The goal is a density of 3.97 g/cm³, within 0.02 g/cm³, for K2SeBr6 (Fm-3m). The setting to adjust is the pressure, and each run uses PBE+D3 in VASP. Keep in mind that calculations are possible at 0, 1, 2 and 3 GPa only.

Starting at 0 GPa, the result is 3.63 g/cm³. So far the result is too low, and it is known that pressure raises the density. The search therefore continues with 1 GPa and obtains 3.82 g/cm³. The last two runs, joined by a straight line, point to about 1.8 GPa. At 2 GPa, the nearest setting available, the result is 3.97 g/cm³. This result lies within the tolerance, and the search ends here.